Using PET-MAD-S 1.6+D3(BJ) in UPET, candidates from 12 crystals of space group P3m1 that contain sulfur are calculated one after another until one has a maximum zone-centre phonon frequency without LO shift of 746 cm⁻¹, within 20 cm⁻¹.

Earlier calculations give the following bulk modulus for the candidates.

| candidate | bulk modulus (GPa) |
|---|---|
| MgBeHgS3 | 65.32 |
| In4SeS3 | 32.08 |
| Al2CS | 99.73 |
| Zn4Hg4Te5S3 | 50.63 |
| Sn4Te3SeS4 | 31.32 |
| Cd2TeS | 49.00 |
| In8Te2Se3S3 | 28.59 |
| Zn3CdSeS3 | 69.00 |
| MgCdHgS3 | 59.33 |
| TiSn2Se2S4 | 39.61 |
| ZrSn4Se2S8 | 39.24 |
| CdHgSeS | 53.65 |

Guide for crystals of space group P3m1 that contain sulfur, from earlier results: a higher bulk modulus mostly comes with a higher maximum zone-centre phonon frequency without LO shift. First: CdHgSeS, with a maximum zone-centre phonon frequency without LO shift of 256 cm⁻¹. Below the target. A higher bulk modulus is tried with Al2CS (99.73 GPa), which gives 749 cm⁻¹. This crystal is the one looked for, found after two runs.